The task: find, among 14 films that contain carbon, a crystal whose ionisation energy comes within 0.100 eV of 9.922 eV. VASP computes one candidate after the other with HSE06. The structures come from an earlier relaxation with PBE.

Earlier work has calculated the band gap for all candidates. The table lists them.

```
candidate            crystal structure                    film  band gap (eV)
Mg2Sn2TeSeC2(11-20)                  –  8 Å, Se at the surface           0.29
SiGe2C3(010)                        Cm                   6.4 Å           0.67
Al4C3(10-11)                      R-3m                  14.4 Å           2.26
HfC(110)                   zinc blende                  14.3 Å           0.82
SiSnC2(11-20)                   P6_3mc                   8.4 Å           1.10
SiGeSn3C3(11-20)                   R3m                   3.6 Å           0.48
SiC(10-10)                      P6_3mc        10.7 Å, H-capped           3.56
KCaCO3F(11-20)                   P-6m2                   5.2 Å           5.39
Si2SeC2O7(010)                       –  8 Å, Se at the surface           3.58
TiSiC2(11-20)                     P3m1                   4.8 Å           0.49
SrCO3(001)                        Pnma                  12.7 Å           4.93
Si5SnC6(10-10)                    P31m                  14.3 Å           2.60
BaCd2TeC(11-20)                   P3m1                   8.8 Å           1.20
SiCO4(110)                      C222_1                   4.5 Å           8.33
```

In earlier results for films that contain carbon, candidates whose band gap is larger mostly have an ionisation energy that is higher. This guides which one the search tries. First up is Si5SnC6(10-10), yielding 6.393 eV. That is too low, so we pick a crystal with a larger band gap: SiCO4(110), with 8.33 eV. It gives 9.987 eV. This is the crystal the search is after, found after two runs.